Adjusting biaxial strain in the (010) plane to reach a chosen strain normal to the plane in Be3HgSe2S2 (Pmm2)

Target: a strain normal to the plane of -1.284 % for Be3HgSe2S2 (Pmm2), within 0.100 %. To get there, the biaxial strain in the (010) plane is changed and each run is calculated in GPAW 26.7.0 with PBEsol. We can set up runs at -2, -1, +1 and +2 % and at no other setting.

First run at +1 %: -0.657 %.
So far the value is too high. Known from physics: a crystal that is stretched in a plane usually gets thinner across it. Next run uses +2 % and gives -1.254 %.
Target reached, and the search ends after two runs.